**Setting the density of states near the Fermi level of Sr2RuO4 (I4/mmm) through the choice of biaxial strain in the (001) plane**

At which biaxial strain in the (001) plane does the density of states near the Fermi level of Sr2RuO4 (I4/mmm) come to 0.53 states/eV per atom, within 0.01 states/eV per atom? This is determined with PBE in VASP. The accessible settings are limited to -1.6, -0.8, 0, +0.8 and +1.6 %.

Starting at 0 %, the result is 0.49 states/eV per atom.

This is too low, and one run does not show which way to go, so a second run is made at +0.8 %. It gives 0.51 states/eV per atom.

A straight line through the last two runs reaches the target at about +1.60 %. The nearest available setting, +1.6 %, gives 0.53 states/eV per atom.

This lies within tolerance, so the search stops after three runs.